For LaAlO3 (R-3c), the band gap depends on the biaxial strain in the (0001) plane. We look for the setting that gives 3.58 eV, within 0.03 eV, using PBEsol in Quantum ESPRESSO. The available settings are limited to -4.5, -3, -1.5 and 0 %. Other settings cannot be computed.

The first run, at 0 %, gives 3.96 eV. The first setting tried was the outermost one available. The value it produced was too high. Only one direction is left open. The next run uses -1.5 % and returns 3.83 eV. A straight line through the last two runs reaches the target at about -4.4 %. The nearest available setting is -4.5 %, which gives 3.27 eV. The last two runs define a straight line. It meets the target at about -2.8 %, so we take the nearest setting, -3 %. The result is 3.58 eV. The result lies within the tolerance, so no further runs are needed.